Which of 9 crystals that contain cadmium has a shear modulus of 24.54 GPa, within 0.60 GPa? We calculate the shear modulus one candidate at a time with Stillinger-Weber in LAMMPS. For each candidate, the mean nearest-neighbour distance is known from earlier calculations:

```
candidate    structure  mean nearest-neighbour distance (Å)
Cd2Hg3Te4Se         Cm                                2.733
ZnCd2HgTe4          Cm                                2.723
ZnCd6Te6S           Cm                                2.685
Cd4HgTe3Se2       Imm2                                2.717
Cd6Se5S           P3m1                                2.593
Cd3HgTeS3           Cm                                2.563
Cd6SeS5           P31m                                2.533
Zn2Cd2HgS5          Cm                                2.417
ZnCd4Te3Se2        R3m                                2.642
```

For crystals that contain cadmium, those with a larger mean nearest-neighbour distance mostly have a lower shear modulus. We use this to choose the next candidate.

The first candidate is Cd6Se5S. Its shear modulus comes out as 32.73 GPa. Since the result is too high, the next candidate has a larger mean nearest-neighbour distance: Cd4HgTe3Se2, at 2.717 Å, giving 21.83 GPa. From the last two results, a straight line gives about 2.686 Å for the mean nearest-neighbour distance. We take ZnCd6Te6S (2.685 Å) and get 21.84 GPa. Too low. Next is ZnCd4Te3Se2, whose mean nearest-neighbour distance is smaller, at 2.642 Å. The result is 24.20 GPa. That is the crystal we were after. The search ends.